Selecting from crystals of space group Im-3m by shear modulus

We look among 14 crystals of space group Im-3m for one whose shear modulus equals 93.9 GPa to within 4.0 GPa. Each candidate in turn receives a PET-OMat-S calculation in UPET 0.3.1. The following table gives, for every candidate, the volume per atom known from earlier calculations.

```
candidate,volume per atom (Å³)
Mn7Co,11.4
Zr4Ni7Ge6,14.7
Li3MgAg4,16.9
Al3Ni4Ge,12.1
La4AlFe3O12,11.9
Al12CuPt3,15.1
Hf4Ni7Ge6,14.5
Al4Ni3Rh,12.5
Na5Li3,30.5
Cd7Pd3,21.8
Al4RhRu3,13.5
Zr4Ir7Ge6,16.4
Fe4Co3Pd,12.2
Zr4Pt7Ge6,17.3
```

The choice of the next candidate follows a trend seen in earlier results for crystals of space group Im-3m: a larger volume per atom mostly comes with a lower shear modulus.

The first candidate is Na5Li3, and its shear modulus comes out as 3.4 GPa.

The value lies below the target. We therefore choose Zr4Ir7Ge6, with a smaller volume per atom of 16.4 Å³, and obtain 93.0 GPa.

The result meets the target of 93.9 GPa, so this crystal is the one sought.